Task: pick out, from 12 point defects in crystals that contain aluminium, one with a substitution energy of 3.72 eV (within 0.20 eV). The substitution energy comes from PBEsol runs in Quantum ESPRESSO 7.5, one crystal per run.

Below is the change in volume per atom for each candidate. These values come from earlier calculations.

| candidate | crystal structure | defect | change in volume (%) |
|---|---|---|---|
| AlRu2Mo | Heusler | W-doped, cell of 32 atoms | 0.1 |
| GaAl3N4 | Pm-3m | Mg-doped, cell of 32 atoms | 0.2 |
| Al5BN6 | R3 | Si-doped, cell of 48 atoms | 2.1 |
| YAlO3 | Imma | Ca-doped, cell of 40 atoms | 0.0 |
| TiAlRu2 | Heusler | Fe-doped, cell of 32 atoms | -0.5 |
| HfNbAlC | P-3m1 | Zr-doped, cell of 32 atoms | 0.3 |
| GaAlN2 | P3m1 | Ge-doped, cell of 32 atoms | 1.2 |
| AlIn2N3 | P3m1 | Pb-doped, cell of 36 atoms | 2.9 |
| Nb6AlAs | Pm-3 | P-doped, cell of 32 atoms | -0.6 |
| AlN | rock salt | Zn-doped, cell of 32 atoms | 1.2 |
| AlGa4N5 | I-4 | Se-doped, cell of 30 atoms | 5.9 |
| Sc3AlN4 | Pmmm | S-doped, +0.75% biaxial strain in the (100) plane, cell of 32 atoms | 1.8 |

Earlier results for point defects in crystals that contain aluminium show a pattern. Those with a larger change in volume per atom mostly have a higher substitution energy. This guides our choice.

We begin with Fe-doped TiAlRu2. It gives 0.59 eV.

That is too low. So we pick a crystal with a larger change in volume per atom: Pb-doped AlIn2N3, whose change in volume per atom is 2.9 %. It gives 3.81 eV.

So this crystal is the one sought. We stop here.